Here the question is which of 9 crystals that contain bromine reaches a minimum direct gap of 4.21 eV, within 0.10 eV. We answer it by calculating one candidate after another with WC in Quantum ESPRESSO.

Previous calculations fix the mean nearest-neighbour distance of every candidate. The table below gathers these results.

```json
[
  {"candidate": "NaAgIBr (R3m)", "mean nearest-neighbour distance (Å)": 2.93},
  {"candidate": "AgBr (rock salt)", "mean nearest-neighbour distance (Å)": 2.84},
  {"candidate": "KBr (rock salt)", "mean nearest-neighbour distance (Å)": 3.29},
  {"candidate": "La2Br3F3 (P-6)", "mean nearest-neighbour distance (Å)": 2.70},
  {"candidate": "In4I2BrCl (Cm)", "mean nearest-neighbour distance (Å)": 3.07},
  {"candidate": "NaBr (rock salt)", "mean nearest-neighbour distance (Å)": 2.98},
  {"candidate": "La2Br3Cl3 (P-6)", "mean nearest-neighbour distance (Å)": 2.98},
  {"candidate": "NaAgBrF (R3m)", "mean nearest-neighbour distance (Å)": 2.53},
  {"candidate": "RbBr (rock salt)", "mean nearest-neighbour distance (Å)": 3.43}
]
```

The choice follows a trend from earlier results for crystals that contain bromine: those with a larger mean nearest-neighbour distance mostly have a larger minimum direct gap.

1. For the first candidate, In4I2BrCl, the calculation gives 0.89 eV.
2. The result falls short of the target. We turn to a crystal with a larger mean nearest-neighbour distance, RbBr with 3.43 Å, and obtain 4.28 eV.

This meets the target of 4.21 eV, so this crystal is the one sought.